Which of 8 crystals of space group Amm2 that contain phosphorus has a formation energy of -0.231 eV/atom, within 0.020 eV/atom? The candidates were calculated one at a time with SevenNet-0 in SevenNet 0.13.0 to answer this.

Previous calculations supply the volume per atom for all candidates, listed in the table that follows.

```
candidate    volume per atom (Å³)
In4As3P                      28.7
Al4As3P                      22.8
Ga4As3P                      22.9
Al4Sb3P                      27.4
Al2GaBP3N                    15.9
FeNi2MoP2                    11.8
La2Pd4AsP3                   18.4
Ta2Nb2WMoP6                  15.4
```

For crystals of space group Amm2 that contain phosphorus, previous results indicate that the formation energy is mostly higher when the volume per atom is larger, and the search made use of this.

The first calculation, for Ga4As3P, gives a formation energy of -0.367 eV/atom. Since the result lies below the target, the next candidate has a larger volume per atom. It is Al4Sb3P, at 27.4 Å³, and it gives -0.245 eV/atom. This is the crystal the search was looking for, so no further candidates were examined.